The aim is to find the pressure at which the volume per atom of BiPO4 (Cmcm) reaches 12.978 Å³, within 0.070 Å³. This is determined by a series of PBEsol calculations in GPAW. Calculations are available only at the following settings: 0, 3, 6 and 12 GPa.

At 0 GPa, the initial calculation yields 13.386 Å³. So far the value is too high. It is known that pressure lowers the volume per atom. The search therefore moves to 6 GPa, and the result is 12.615 Å³.

According to a linear estimate based on the last two runs, the target should be met at about 3.2 GPa. At 3 GPa, the nearest setting that can be used, the result is 12.952 Å³. This value satisfies the tolerance, and the search therefore ends.